This search covers 10 crystals of space group P3m1. The target is a minimum optical phonon frequency of 104.15 cm⁻¹, within 2.00 cm⁻¹. We run PBEsol+D3(BJ) in GPAW 26.7.0 for one candidate at a time.

Earlier calculations provide one more number per candidate, the mean nearest-neighbour distance. See the table.

```
candidate  mean nearest-neighbour distance (Å)
Al3AsP2                                   2.37
GaBP2                                     2.07
GaInP2                                    2.40
GaBSbP                                    2.14
Ga4Te2SeS                                 2.47
Al2InBP4                                  2.23
BeCdSeS                                   2.26
Al2GaP3                                   2.35
ZnCdSe2                                   2.46
Zn4TeSe2S                                 2.39
```

This rule holds for crystals of space group P3m1 in earlier results: if the mean nearest-neighbour distance is larger, the minimum optical phonon frequency is mostly lower. It guides the search.

1. We start with GaInP2. Its minimum optical phonon frequency comes out as 56.11 cm⁻¹.
2. The value is below the target. So the next crystal should have a smaller mean nearest-neighbour distance. GaBSbP has 2.14 Å, and it gives 69.98 cm⁻¹.
3. The result is too low, so we go to a smaller mean nearest-neighbour distance. The next candidate is GaBP2 (mean nearest-neighbour distance 2.07 Å). We get 103.09 cm⁻¹.

This matches the target of 104.15 cm⁻¹. The search ends here.